The task is to find the share of Si replaced by Sn at which Mg2Si (antifluorite) has a mean nearest-neighbour distance of 2.771 Å, to within 0.009 Å. The calculations use PET-OMAD-S in UPET. The runs were limited to 0, 25, 50, 75 and 100 %, and any answer has to be chosen from among these settings.

The first run, at 0 %, gives 2.738 Å. Run one used an extreme setting and fell short of the target. With only one direction left to try, 50 % came next and gave 2.798 Å. The last two results, joined by a straight line, reach the target at about 27 %. Taking the nearest available setting, 25 %, gives 2.770 Å. This is close enough to 2.771 Å to stop, after three runs in total.